The volume per atom of TiNb4N5 (C2/m) as a function of pressure

The question is this. At which pressure does the volume per atom of TiNb4N5 (C2/m) reach 10.55 Å³, within 0.02 Å³? We answer it with calculations using PET-OMat-S in UPET 0.3.1. Only a fixed set of settings can be run: 0, 3, 6 and 12 GPa.

The search begins at 0 GPa, and this run gives 10.79 Å³. Here the result is too high. Since pressure lowers the volume per atom, we can tell where to look rather than guess. The next run uses 3 GPa, and it yields 10.67 Å³. Drawing a straight line through the last two results, we expect the target near 6.0 GPa. We run at 6 GPa, the closest setting available, and obtain 10.56 Å³. That value is near enough to the target, so we stop after three runs.